This search looks among 11 crystals of space group P3m1 for a volume per atom of 26.85 Å³ within 0.40 Å³. Candidates are taken one by one, and each is calculated with rev-vdW-DF2 in VASP.

We already have the mean atomic mass for each crystal, as follows.

| candidate | mean atomic mass (u) |
|---|---|
| PtWTe2Se2 | 132 |
| Si2Pb3C3 | 89 |
| VWSe3S | 84 |
| WMo2Te4Se2 | 116 |
| GaSbTeSe2 | 95 |
| Hf5Te4Se6 | 125 |
| ZrSnSeS3 | 64 |
| Hf4Te2SeS5 | 101 |
| InB2AsN2 | 40 |
| MnGeBi2Te5 | 132 |
| Hf2Te2SeS | 121 |

Among crystals of space group P3m1, a higher mean atomic mass has mostly gone with a larger volume per atom in earlier results. This guides which candidate to try next.

The first candidate is VWSe3S, and its volume per atom comes out as 19.58 Å³. Since the result is below the target, the next candidate should have a higher mean atomic mass. We choose Hf5Te4Se6 (125 u), which gives 26.76 Å³. With this result inside the tolerance, the search stops here, after two runs.